Finding the thickness of a film with (110) faces that gives InAgSe2 (I-42d) a chosen mean nearest-neighbour distance

The thickness of a film with (110) faces is varied until the mean nearest-neighbour distance of InAgSe2 (I-42d), calculated with SevenNet-0 in SevenNet, lies within 0.0010 Å of 2.5898 Å. The choice is limited to 4.3, 6.4, 8.6 and 10.7 Å, since runs are possible only there.

The first run, at 8.6 Å, gives 2.5925 Å. Too high, but a single run gives no direction. A second run at 4.3 Å gives 2.5702 Å.

Between 4.3 Å and 8.6 Å the target must be crossed, so 6.4 Å comes next. It gives 2.5894 Å. This meets the target of 2.5898 Å within the tolerance after three runs.